# Looking through films that contain aluminium for a given surface energy

I want to find which of 8 films that contain aluminium has a surface energy of 0.457 J/m², within 0.090 J/m². I calculate the surface energy one candidate at a time with PBEsol in the unnamed plane-wave code. From earlier calculations I already have the mean nearest-neighbour distance for every candidate, listed below.

| candidate | crystal structure | film | mean nearest-neighbour distance (Å) |
|---|---|---|---|
| Li3AlGa2O6(010) | Cm | 4.6 Å | 1.769 |
| Al5Co2NiIr2(110) | P2/m | 7.9 Å | 2.422 |
| Al6NiCuPt2(11-20) | P3m1 | 4.1 Å | 2.481 |
| Al4CoNiRu2(100) | I4/mmm | 8.3 Å | 2.469 |
| AlSb(010) | Cm | 8.0 Å | 2.692 |
| TiAl4Co(010) | Amm2 | 7.8 Å | 2.497 |
| TiAlCoRu(110) | F-43m | 10.4 Å | 2.481 |
| AlInSbAs(11-20) | P3m1 | 13.0 Å | 2.542 |

Among films that contain aluminium, a larger mean nearest-neighbour distance has mostly gone with a lower surface energy in earlier results, so I let that guide which candidate to try.

Starting with TiAlCoRu(110), I obtain a surface energy of 2.749 J/m². To bring the value down I go to a larger mean nearest-neighbour distance: AlSb(010) at 2.692 Å gives 0.268 J/m². The value falls short, so the next candidate is AlInSbAs(11-20), with the smaller mean nearest-neighbour distance of 2.542 Å. I get 0.514 J/m². So this is the one, found after three runs.